We sought, among 10 crystals that contain mercury, a crystal with a Debye temperature of 220.8 K to within 2.0 K. Candidates were calculated one after another with Stillinger-Weber using LAMMPS. Below, each candidate is listed together with its known mean atomic mass.

```
candidate    structure  mean atomic mass (u)
ZnHg3TeSe2S         Pm                   123
ZnCdHgSe3       C222_1                   103
Hg5TeSeS3          R3m                   131
Zn2Hg3Te5         Imm2                   137
Hg4TeSeS2         P3m1                   134
ZnHg4Se5           R3m                   126
Cd4HgTe4Se        Imm2                   124
CdHgS2          P6_3mc                    94
Cd2HgTe2Se        Imm2                   127
Zn5HgTe4Se2       P3m1                   100
```

Earlier results for crystals that contain mercury show that those with a higher mean atomic mass mostly have a lower Debye temperature. This trend was used to guide the choice among the candidates.

1. The calculation for Cd4HgTe4Se, taken first, gives 183.9 K.
2. As the result falls short of the target, we turned to a crystal with a lower mean atomic mass, namely Zn5HgTe4Se2 (100 u), which yields 219.8 K.

The result lies within the tolerance, and this crystal is therefore the one sought.